**Searching crystals of space group P3m1 for a target elastic constant C33**

We look for a crystal among 12 crystals of space group P3m1 with an elastic constant C33 of 489.97 GPa. A result within 20.00 GPa counts. Each candidate is calculated on its own with PBEsol in the unnamed plane-wave code. Below is the formation energy of each candidate. These numbers are from earlier calculations.

| candidate | formation energy (eV/atom) |
|---|---|
| ZrWC | -0.3906 |
| Ge11Sn | 0.0382 |
| ZrHf2C2N | -1.3386 |
| TiNbN | -1.2291 |
| In2Ni2Au | -0.1677 |
| VWCN | -0.6868 |
| Ga2In4As3P3 | -0.2225 |
| TiV3Al2C2 | -0.6268 |
| InAgAu2 | 0.0044 |
| Ga2InBi2P | 0.0477 |
| HfWMoC3 | -0.2872 |
| YGa2InN4 | -0.5468 |

Among crystals of space group P3m1, a higher formation energy mostly goes with a lower elastic constant C33. This is known from earlier results. It guided my choice. For In2Ni2Au, the first candidate, we get 261.06 GPa. Since the result is too low, we look for a lower formation energy. TiV3Al2C2 has -0.6268 eV/atom. Its result is 324.85 GPa. That value is too low. We move to a lower formation energy and take TiNbN, whose formation energy is -1.2291 eV/atom. The result is 428.45 GPa. The value is too low, so the next crystal needs a lower formation energy. We try ZrHf2C2N (-1.3386 eV/atom) and get 490.77 GPa. This is within the tolerance of the target. So this is the crystal we were looking for.